Finding a suitable effective hole mass among crystals that contain nitrogen

Among 12 crystals that contain nitrogen, the aim was to find one with an effective hole mass of 0.238 mₑ, within 0.040 mₑ. Each candidate was calculated separately with r2SCAN in VASP 6.6.1.

The table below lists the minimum direct gap of each candidate, taken from earlier calculations.

```
candidate	structure	minimum direct gap (eV)
TiZnN2	P3m1	1.6
LaHfNO2	I2_12_12_1	3.1
YGaN2	R-3m	2.4
ScAl2GaN4	P2/m	2.3
AlGaIn6N8	P3m1	0.7
Hf2GeN4	P-3m1	0.9
Y2Al3B3N8	Pm	1.8
AlGaInN3	P6_3mc	1.3
Sc2InBN4	P3m1	1.3
ScGaIn4N6	P3	1.2
HfSi4GeN8	Pm	3.4
YAl5N6	P4/mmm	1.1
```

Among crystals that contain nitrogen, a larger minimum direct gap had mostly come with a larger effective hole mass in earlier results, so this trend was followed when picking candidates.

The first calculation was for LaHfNO2, and the result was 1.205 mₑ. Because the result was too high, the search turned to a smaller minimum direct gap. YAl5N6, with a minimum direct gap of 1.1 eV, gave 0.308 mₑ. From a straight line through the last two results, the target corresponded to a minimum direct gap of about 0.9 eV. Among the candidates left, Hf2GeN4 was nearest at 0.9 eV. Its result was 0.891 mₑ. The result for Hf2GeN4 did not follow the rule of thumb and moved away from the target. Other factors besides the minimum direct gap must have played a part, and the search went on. To bring the value down, a candidate with a smaller minimum direct gap was needed. The choice was AlGaIn6N8, at 0.7 eV, and its result was 0.254 mₑ. Since this was close enough to 0.238 mₑ, this crystal was the one looked for and the search ended after four runs.